The question is at which biaxial strain in the (001) plane the density of In5Sb2As3 (I-4m2) reaches 5.407 g/cm³, within 0.005 g/cm³. Calculations with MACE-MPA-0 in MACE answer it. Only the settings -2.4, -1.6, -0.8 and 0 % are available for runs.

A first run at 0 % gives 5.376 g/cm³. The last result was too low. It follows from physics that stretching a crystal usually lowers its density. The search accordingly proceeds to −1.6 %. The run gives 5.438 g/cm³. By a straight line through the last two points, the target lies near −0.80 %. −0.8 % is the nearest setting available. It yields 5.406 g/cm³. This lies within the tolerance. The search ends after three runs.